The goal is a lattice parameter a of 6.6237 Å, within 0.0600 Å, among 8 crystals with the rock-salt structure. Each candidate is calculated in turn, using SCAN in GPAW.

The candidates and their known mean atomic masses are as follows.

| candidate | mean atomic mass (u) |
|---|---|
| LiI | 67 |
| InN | 64 |
| NaBr | 51 |
| ZnS | 49 |
| KBr | 60 |
| CdTe | 120 |
| BaSe | 108 |
| LiBr | 43 |

For crystals with the rock-salt structure, earlier results mostly pair a higher mean atomic mass with a larger lattice parameter a. Candidates are picked with this in mind.

For LiBr, the first candidate, the result is 5.4810 Å. The value lies below the target. Next is BaSe, whose mean atomic mass of 108 u is higher, and it gives 6.6531 Å. That matches the target of 6.6237 Å, and the search among crystals stops here.